**Search over biaxial strain in the (001) plane for a chosen density of states near the Fermi level of SrNi2As2 (I4/mmm)**

The question is which biaxial strain in the (001) plane brings the density of states near the Fermi level of SrNi2As2 (I4/mmm) to 0.717 states/eV per atom, within 0.008 states/eV per atom. Each run uses PBE in VASP. Available settings for runs: -2.4, -1.2, 0, +1.2 and +2.4 %, and none in between.

The search starts at +2.4 % and gets 0.552 states/eV per atom.

The first run sat at the edge of the settings and fell short. Only one side is left to try. 0 % comes next and yields 0.638 states/eV per atom.

On a straight line through the last two points, the target lies at about -2.2 %. A run at the nearest setting, -2.4 %, gives 0.720 states/eV per atom.

This is within tolerance of the target, 0.717 states/eV per atom, and the search ends after three runs.